This part of the data set asks at which share of Si replaced by Ge the formation energy of Zr4Pd3PtSi4 (Pm) reaches -0.933 eV/atom, within 0.006 eV/atom. The answer comes from calculations with PBE in the unnamed code. The settings covered by the runs are 0, 25, 50, 75 and 100 %. No other settings can be checked with this data.

At 25 %, the first calculation gives -1.023 eV/atom.
Too low so far. A second point is needed to find the direction, and the run at 75 % gives -0.965 eV/atom.
Since the last step did not go far enough, 100 % is tried next, and it gives -0.934 eV/atom.
That lies close enough to the target of -0.933 eV/atom, so no further runs are needed.